We look for the biaxial strain in the (10-10) plane that gives Ru2B3 (P6_3/mmc) a mean nearest-neighbour distance of 2.0597 Å, within 0.0010 Å, using r2SCAN calculations in VASP. The available runs cover -1, 0, +1 and +2 % and nothing in between.

A first run at +1 % returns 2.0566 Å. It is known that stretching a crystal usually moves its atoms apart. With the current value too low, the search moves to +2 % and obtains 2.0594 Å. This lies close enough to the target to end the search.